Selecting crystals that contain lanthanum by formation energy

Among 14 crystals that contain lanthanum, the target is a formation energy of −1.9428 eV/atom to within 0.1000 eV/atom. Calculations use PBE in Quantum ESPRESSO 7.5 and treat one candidate at a time.

The table below lists the volume per atom of every candidate, taken from earlier calculations.

```
candidate     structure  volume per atom (Å³)
LaAlGe           I4_1md                 23.67
La4PS3            Pm-3m                 25.99
La2AlGaO6           R-3                 11.68
La3Y           P6_3/mmc                 36.57
La4CoPdO8          C2/m                 15.12
La4Zn8AsP3C4       I4mm                 18.75
KLaCrO4            Cmcm                 13.31
La3NbO7            Cmmm                 15.60
LaGa2BiO6            R3                 12.33
LaCuO2             P3m1                 17.02
LaH3              Fm-3m                 10.80
La3YN             Pm-3m                 28.66
LaAl2Ga2          P-3m1                 23.13
LaBiS3             P3m1                 26.60
```

Earlier results for crystals that contain lanthanum show that those with a larger volume per atom mostly have a higher formation energy. This guides the choice of candidates. First, La4CoPdO8 is calculated. Its formation energy is −2.4720 eV/atom. The result falls short of the target. Moving to a larger volume per atom, we take La4Zn8AsP3C4 (18.75 Å³), which gives −0.2314 eV/atom. A linear estimate from the last two results points to a volume per atom near 15.98 Å³. The closest remaining candidate is La3NbO7, at 15.60 Å³, with −3.2838 eV/atom. Linear estimate from the last two results: a volume per atom of about 16.98 Å³. Nearest remaining candidate: LaCuO2 (17.02 Å³). Result: −1.9354 eV/atom. The search therefore ends: this is the crystal sought.